Finding the biaxial strain in the (0001) plane that gives ScZn4InO7 (P6_3/mmc) a chosen density

Sought: the biaxial strain in the (0001) plane at which ScZn4InO7 (P6_3/mmc) has a density of 5.21 g/cm³, within 0.01 g/cm³. Calculations with CHGNet 0.3.0 in the chgnet package. The available settings are limited to 0, +1, +2 and +3 %.

The first run, at +1 %, gives 5.26 g/cm³. The value so far is too high. Since stretching a crystal usually lowers its density, the next setting is +3 %, which gives 5.17 g/cm³. The last two runs, joined by a straight line, put the target near +2.1 %. At +2 %, the closest setting available: 5.21 g/cm³. That matches 5.21 g/cm³ within tolerance, and the search stops here, after three runs.